Among 13 crystals of space group Cm, one with a bulk modulus of 63.6 GPa, within 4.0 GPa, is wanted. Calculations with PET-MAD-S 1.6+D3(BJ) in UPET treat one candidate at a time.

The following table gives the volume per atom of the candidates. The values come from earlier calculations.

| candidate | volume per atom (Å³) |
|---|---|
| Ga6TeSe3S2 | 24.383 |
| Zn2BeHg3Se6 | 24.641 |
| Sc3Al2InN6 | 10.491 |
| AlGa3P2N2 | 15.102 |
| Mg3CdSe2S2 | 24.690 |
| Al3SbAsP | 23.702 |
| BiSbTe2Se | 31.844 |
| Tl2Pt4Bi3I3 | 28.430 |
| InSbTe2Se | 30.188 |
| MgZnCd4Te6 | 33.085 |
| BiSb3Te4S2 | 30.369 |
| Ca2Mg4Bi3Sb | 29.159 |
| Nb2Br5Cl3 | 27.459 |

Among crystals of space group Cm, a larger volume per atom has in earlier results mostly gone together with a lower bulk modulus. The search draws on this tendency. For Nb2Br5Cl3, the first candidate, the calculation yields 17.0 GPa. The result falls short of the target. We therefore turn to Ga6TeSe3S2, whose volume per atom of 24.383 Å³ is smaller. Its value is 30.8 GPa. The straight line through the previous two results points to a volume per atom of about 17.072 Å³. The nearest candidate left is AlGa3P2N2, whose volume per atom is 15.102 Å³. The result is 121.1 GPa. A straight line through the last two results puts the target at a volume per atom of about 21.012 Å³. Among the remaining candidates, Al3SbAsP comes nearest with 23.702 Å³, and it gives 66.0 GPa. The tolerance is satisfied. The search ends with this crystal.